**Lattice parameter b of Co3PtSi2Ge2 (Pm) as a function of pressure**

At what pressure does the lattice parameter b of Co3PtSi2Ge2 (Pm) come to 3.21 Å, within 0.01 Å? To answer this, we carried out LDA calculations with VASP 6.6.1. Only the settings 0, 3, 6 and 12 GPa are accessible in these calculations.

The search begins at 0 GPa, with a result of 3.26 Å. Our value is too high. We know that pressure usually shortens the lattice parameters, so the next setting to try is 3 GPa, and it yields 3.24 Å. Fitting a straight line to the last two points gives an estimate of about 7.5 GPa. The next run is at the nearest available setting, 6 GPa, and gives 3.21 Å. That result lies within the tolerance, so the search stops after three runs.

The following table gives the complete list of runs, kept in the order in which they were done.

| pressure (GPa) | b (Å) |
|---|---|
| 0 | 3.26 |
| 3 | 3.24 |
| 6 | 3.21 |